This section asks which biaxial strain in the (110) plane gives TiAl4Ni15 (P4/mmm) a density of 7.78 g/cm³, within 0.01 g/cm³, and answers it with PBEsol calculations in VASP 6.6.1. Calculations can be done at -0.75, 0, +0.75 and +1.5 % and at no other setting.

The first value, obtained at 0 %, is 7.86 g/cm³. It is known that stretching a crystal usually lowers its density. With the current value too high, the search continues at +1.5 %, which yields 7.70 g/cm³. A straight line through the two latest results crosses the target near +0.75 %. The closest available setting is +0.75 %, and it yields 7.78 g/cm³. The result lies close enough to 7.78 g/cm³, so the search stops after three runs.